We used UPET 0.3.1 with PET-OMat-S to work out which strain along [100] under uniaxial stress gave SrFePt (Imma) a transverse strain of -0.4 %, allowing 0.1 % either way. Only the settings -2.4, -1.2, +1.2 and +2.4 % are admissible for the calculations.

At -1.2 %, the starting point, the calculation gave 0.5 %. Since a crystal that is stretched in one direction usually shrinks across it, and our value was too high, we went to +1.2 % next. It came out at -0.4 %. This result was close enough to the target of -0.4 %, and the search ended after two runs.